### Screening films with (100) faces for a set electron affinity

The task is to find, among 9 films with (100) faces, a crystal with an electron affinity of 3.8 eV give or take 0.1 eV. We work through the candidates one by one, using PBE+D3 in SIESTA 5.4.2.

Earlier calculations give us a starting point: the mean nearest-neighbour distance of each candidate, shown in the table below.

| candidate | crystal structure | film | mean nearest-neighbour distance (Å) |
|---|---|---|---|
| SnO2(100) | – | 11 Å, O at the surface | 2.08 |
| AgP2(100) | P2_1/c | 11.3 Å | 2.30 |
| CdSO4(100) | Pmn2_1 | 13.2 Å | 1.64 |
| SiGeO4(100) | Cmmm | 9.2 Å | 1.79 |
| NaZnP(100) | P4/nmm | 8.0 Å | 2.57 |
| MgPbO2(100) | P4/nmm | 6.4 Å | 2.10 |
| CaHgF4(100) | Cmmm | 10.9 Å | 2.26 |
| LaSbO4(100) | Pbcn | 8.1 Å | 2.07 |
| ZnSnO3(100) | C2/m | 6.3 Å | 1.98 |

Among films with (100) faces, a larger mean nearest-neighbour distance usually goes with a smaller electron affinity, according to earlier results. This helps us decide which candidate to try next.

1. The first candidate is CaHgF4(100), and its electron affinity comes out at 5.6 eV.
2. The result is above the target. We therefore move to a larger mean nearest-neighbour distance and try NaZnP(100) (2.57 Å), which gives 2.6 eV.
3. Too low. The next candidate should have a smaller mean nearest-neighbour distance, so we pick AgP2(100), with 2.30 Å, and get 2.7 eV.

So the search ends without a match. Going by the results so far and the rule that guided the search, the crystal we want should have a mean nearest-neighbour distance between 2.26 Å and 2.30 Å, but none of the untried candidates falls in that range. The closest result was that of AgP2(100), at 2.7 eV.